We now ask which of 14 crystals that contain niobium has a Debye temperature of 291.85 K, within 10.00 K, calculating the Debye temperature for one candidate at a time with PET-OMat-S in UPET.

To steer the search we use the mean atomic mass, which is already known for every candidate, as shown in the table below.

| candidate | structure | mean atomic mass (u) |
|---|---|---|
| Ta3Nb3C2N4 | Pmm2 | 75 |
| TaNbAl6 | C2/m | 54 |
| ZrNb4N5 | R-3m | 53 |
| NbWSi2Ge2 | Amm2 | 80 |
| TaNbMo2 | Heusler | 116 |
| TaNb3Bi2As2 | Pmm2 | 128 |
| Ta2Nb2CrN5 | P-6m2 | 67 |
| Ta2Nb3P5 | P-6m2 | 80 |
| TiNb4Ru5 | P4/mmm | 92 |
| Hf2Nb3N5 | P-6m2 | 71 |
| NbCoB | P-62m | 54 |
| TaNb5As3P3 | Cm | 80 |
| TaNbC | P2/m | 95 |
| TaNb3Si8 | C222 | 57 |

Since earlier results for crystals that contain niobium mostly pair a higher mean atomic mass with a lower Debye temperature, we can use the mean atomic mass to steer the search among these candidates.

The first candidate is Ta2Nb2CrN5, and the calculation gives a Debye temperature of 618.72 K. As the last result is too high, we pick TaNb3Bi2As2, whose mean atomic mass of 128 u is higher, and find 298.78 K. With this result inside the tolerance, we have found the crystal we were looking for.